At which biaxial strain in the (001) plane does the mean nearest-neighbour distance of MgZnS2 (Cm) reach 2.3921 Å, within 0.0020 Å? Calculations with PBE in VASP 6.6.1 answer this. The possible settings are -1.2, 0, +1.2 and +2.4 %. Values between them were not calculated.

A first calculation at 0 % yields 2.3857 Å.
So far the value was too low. The search moved to +2.4 % because stretching a crystal usually moves its atoms apart. This run gave 2.4047 Å.
A straight line through the last two runs reaches the target at about +0.8 %. The nearest available setting is +1.2 %. It gives 2.3960 Å.
No available setting met the tolerance. The target of 2.3921 Å lies between the results for 0 % and +1.2 %, but neither is close enough. The closer result came from +1.2 %, with 2.3960 Å. A straight line between the two results reaches 2.3921 Å at about +0.7 %.

A full list of the runs follows. The table keeps the order in which they were made.

| strain (%) | mean nearest-neighbour distance (Å) |
|---|---|
| 0 | 2.3857 |
| 2.4 | 2.4047 |
| 1.2 | 2.3960 |